### Finding the pressure that gives CaIrO3 (Cmcm) a target volume per atom

The aim of this search is to find the pressure at which the volume per atom of CaIrO3 (Cmcm) reaches 11.40 Å³, within 0.05 Å³. Each run is a PET-OMat-S calculation in UPET. Only the settings 0, 4, 8, 12 and 16 GPa can be computed.

The first run, at 0 GPa, gives 11.63 Å³.

Because pressure lowers the volume per atom, and the value so far is too high, the workflow moves to 4 GPa. This run gives 11.37 Å³.

With this result inside the tolerance, the workflow stops, having used two runs in total.